**GaIn3As4 (R3m) with the strain along [0001] under uniaxial stress varied to match a required volume per atom**

Task: find the strain along [0001] under uniaxial stress that gave GaIn3As4 (R3m) a volume per atom of 28.849 Å³, to within 0.030 Å³. The calculations were done with rev-vdW-DF2 in CP2K. Runs could be carried out only at 0, +1.2, +2.4 and +3.6 %, so the search was restricted to these settings.

Starting at 0 %, we found 28.265 Å³. The result so far was too low. Since stretching a crystal usually gives it more volume, the next run used +1.2 %, which gave 28.452 Å³.

According to a straight line through the two latest points, the target lay near +3.7 %. A run at +3.6 %, as close to this as possible, gave 28.841 Å³. The value was within the tolerance of the target, which ended the search.